The question is at which biaxial strain in the (0001) plane the mean nearest-neighbour distance of Mo2Si5C7 (R3m) reaches 1.917 Å, within 0.001 Å. I answered it with PET-OMAD-S calculations in UPET 0.3.1. Runs are limited to 0, +1, +2 and +3 %, and no other settings are available.

The first run, at 0 %, gives 1.908 Å. As the value is too low and stretching a crystal usually moves its atoms apart, the search shifts to +1 %. That run gave 1.917 Å. That's within the tolerance, so the search is done.